The question is simple to state: what strain along [001] under uniaxial stress gives SiGe (Pm) a mean nearest-neighbour distance of 2.381 Å, to within 0.001 Å? Calculations with MACE-MPA-0 in MACE provide the answer. The settings at which I am able to carry out runs are -3, -2, -1 and 0 %.

At 0 % the calculation gives 2.390 Å. My result is too high at this point. Since stretching a crystal usually moves its atoms apart, the next setting should be -1 %. It gives 2.386 Å.

From the last two runs, a straight line suggests about -2.3 %. I take -2 %, the nearest available setting, which gives 2.381 Å. With this I have reached 2.381 Å within the tolerance, after three runs in all.